I search 11 crystals that contain aluminium for a formation energy of -0.8823 eV/atom, allowing 0.0500 eV/atom. One candidate at a time, I compute the formation energy with r2SCAN in the unnamed plane-wave code. The mean atomic mass of each candidate is already known and listed below.

| candidate | structure | mean atomic mass (u) |
|---|---|---|
| Al3In2N5 | Immm | 38.1 |
| Al5InPN5 | P3m1 | 29.2 |
| Al3FeCo4 | Im-3m | 46.6 |
| AlGaCdSe4 | I-4 | 75.0 |
| Al2W4CN | P-3m1 | 101.9 |
| ScAl2InN4 | P3m1 | 33.7 |
| Ti4AlN3 | P6_3/mmc | 32.6 |
| Al4Ni3Ag | Cmmm | 49.0 |
| TaAlCoPt | P4mm | 115.5 |
| CrAlWC | P6_3mc | 68.7 |
| Al2Ni5Cu | I4/mmm | 51.4 |

In earlier results for crystals that contain aluminium, the formation energy is mostly higher when the mean atomic mass is higher. This tells me which candidate to try.

First I calculate Ti4AlN3: -1.6488 eV/atom. The result is below the target. Next I try AlGaCdSe4, whose mean atomic mass is higher (75.0 u), and obtain -0.8625 eV/atom. The result is within the tolerance, so this is the crystal I wanted.